The task is to find the thickness of a film with (100) faces at which the mean nearest-neighbour distance of InBi (P4/nmm) reaches 3.088 Å, within 0.003 Å, using PBEsol calculations in VASP. Runs are possible at 7.3, 9.8, 12.2 and 14.7 Å only, so the answer has to be one of these settings.

The first run, at 12.2 Å, gives 3.081 Å. A second run at 14.7 Å is needed, because the value is too low and one point alone does not show the direction. It gives 3.077 Å. The last step went the wrong way, so the next run is at 9.8 Å, on the other side. It gives 3.089 Å. Here the target of 3.088 Å is met within the tolerance, after three runs in total.